At what pressure does the change in volume per atom of ReMo3S8 (P-6m2) come to -1.760 %, within a tolerance of 0.100 %? This is settled by calculations at the PBE+D3(BJ) level in GPAW 26.7.0. Calculations are, however, available only at 0.5, 1, 1.5 and 2 GPa, so the answer must be drawn from these settings alone.

Starting at 1.5 GPa, one obtains -2.599 %. To learn how the value responds, a second calculation is carried out at 0.5 GPa, the first having come out too low. It yields -0.954 %. A straight line through the last two runs reaches the target at about 0.99 GPa. The nearest available setting is 1 GPa, which gives -1.812 %. The target of -1.760 % is thereby met to within the tolerance, and the search stops here.